Search among films that contain titanium for a given density of states near the Fermi level

Which of the 13 films that contain titanium has a density of states near the Fermi level of 1.834 states/eV per atom, within 0.050 states/eV per atom, is found by calculating candidates in turn with PBEsol in GPAW 26.7.0. From earlier calculations, the mean nearest-neighbour distance of every candidate is known. The values are:

| candidate | crystal structure | film | mean nearest-neighbour distance (Å) |
|---|---|---|---|
| Ti2SiGe(11-20) | P-6m2 | 5.2 Å | 2.5122 |
| TiMoC(100) | I-4m2 | 4.2 Å | 2.0524 |
| TiVSi2(100) | Immm | 6.8 Å | 2.5044 |
| Ti3In(0001) | P6_3/mmc | 7.1 Å | 2.8489 |
| ZrTiSi2(010) | P2_1/m | 7.4 Å | 2.4949 |
| HfTi2(11-20) | P-6m2 | 7.0 Å | 2.7265 |
| Zr5Ti3Ga2(100) | – | 8 Å, Ga at the surface | 2.8434 |
| Ti3MoN2(100) | Imm2 | 6.2 Å | 1.9965 |
| TiPdSi2(110) | Pmc2_1 | 8.8 Å | 2.4569 |
| Ti2Si3Ge(100) | C2 | 6.3 Å | 2.5420 |
| HfTi2Si6(100) | – | 7 Å, Hf at the surface | 2.4854 |
| TiCuSi(001) | – | 9 Å, Si at the surface | 2.5350 |
| TiNbSi2(010) | Cmmm | 9.0 Å | 2.5729 |

Earlier results for films that contain titanium show that those with a larger mean nearest-neighbour distance mostly have a higher density of states near the Fermi level. This guides the choice of the next candidate. First candidate: Ti2SiGe(11-20), with 0.918 states/eV per atom. Since the value is below the target, we move to a larger mean nearest-neighbour distance and take Ti3In(0001), whose mean nearest-neighbour distance is 2.8489 Å. The result is 2.192 states/eV per atom. A straight line through the last two results puts the target at a mean nearest-neighbour distance of about 2.7543 Å. Of the remaining candidates, HfTi2(11-20) comes nearest (2.7265 Å). It gives 1.852 states/eV per atom. The tolerance is met, and the search ends with this crystal.